This page follows a search among 15 crystals of four elements for a lattice thermal conductivity at 300 K of 17.6 W/(m K), within 0.7 W/(m K). Each candidate gets its own PBEsol calculation in the unnamed code. Previous calculations supply the transverse speed of sound for all candidates. We list them here.

```
candidate    structure  transverse speed of sound (km/s)
ZnAg2GeTe4         I-4                              1.69
Ga3In2As2P3        R3m                              2.79
Zn5CdSe2S4        P3m1                              2.44
MgZn3Te2Se2       P3m1                              2.01
Cu2AgPSe4        I-42m                              1.91
Ga5SbAsP3          R3m                              2.94
AlIn5Sb3As3       P3m1                              2.07
In6SbAs3P2        P3m1                              2.17
Ga2In2Sb3As       Pmm2                              2.13
Al2GaIn2Sb5        R3m                              2.19
ZnCd4Te3Se2        R3m                              1.66
CuGeAsS            R3m                              2.65
AlGaIn4N6         P3m1                              3.15
YSc2In2N5         C2/m                              4.12
Hg4Te2SeS         P3m1                              1.30
```

Earlier results for crystals of four elements suggest a rule of thumb. If the transverse speed of sound is higher, the lattice thermal conductivity at 300 K is mostly higher as well, and this steers the search. We begin with AlGaIn4N6 and obtain a lattice thermal conductivity at 300 K of 53.3 W/(m K). Since the value is too high, we try Hg4Te2SeS, which has a lower transverse speed of sound (1.30 km/s). It gives 0.5 W/(m K). Fitting a straight line to the last two results gives about 1.90 km/s for the transverse speed of sound. The closest candidate left is Cu2AgPSe4 (1.91 km/s), which yields 0.8 W/(m K). We need a higher result, so we take Ga3In2As2P3, with a higher transverse speed of sound of 2.79 km/s. The calculation gives 16.6 W/(m K). From the last two points, a straight line gave about 2.85 km/s for the transverse speed of sound at the target. Ga5SbAsP3, with 2.94 km/s, was nearest among those left and gave 18.2 W/(m K). This crystal matches the target of 17.6 W/(m K), and the search ends.